Which biaxial strain in the (100) plane brings the mean nearest-neighbour distance of Al2CoNi (P4/mmm) to 2.4607 Å, give or take 0.0020 Å? The answer comes from PBEsol calculations in VASP. Results are available for -1.2, 0, +1.2 and +2.4 %, and nowhere in between.

The search opens with a run at 0 %, which gives 2.4569 Å.

So far the result is too low, and stretching a crystal usually moves its atoms apart. This points to +2.4 % as the next setting. It gives 2.4761 Å.

Between 0 % and +2.4 % the value passes the target. A run at +1.2 %, in that range, gives 2.4652 Å.

Between 0 % and +1.2 %, two neighbouring settings, the results bracket 2.4607 Å, but neither is within the tolerance. 0 % is the nearer of the pair and gives 2.4569 Å. Drawing a straight line between the two results suggests that the target would be reached at about +0.5 %.